**Tuning the lattice parameter a of Ge3N4 (I-43d) by share of Ge replaced by Si**

Calculations with PBEsol, done in VASP, are used to find the share of Ge replaced by Si at which the lattice parameter a of Ge3N4 (I-43d) comes to 6.443 Å, within a tolerance of 0.020 Å. For reference, the available settings are 0, 16.7, 50, 83.3 and 100 %, and no others.

Starting at 50 %, the calculation gives 6.633 Å. With the value too high and only one point so far, we add a run at 0 %, which gives 6.808 Å.

Reversing direction, the next run is at 83.3 %, with a result of 6.516 Å. That was a step in the right direction, though too short. At 100 %, further along, the result is 6.457 Å. The result meets the target within the tolerance, which ends the search after four runs.

Below, the runs described in this text are set out in the order they were done.

```
share replaced (%)  a (Å)
50                  6.633
0                   6.808
83.3                6.516
100                 6.457
```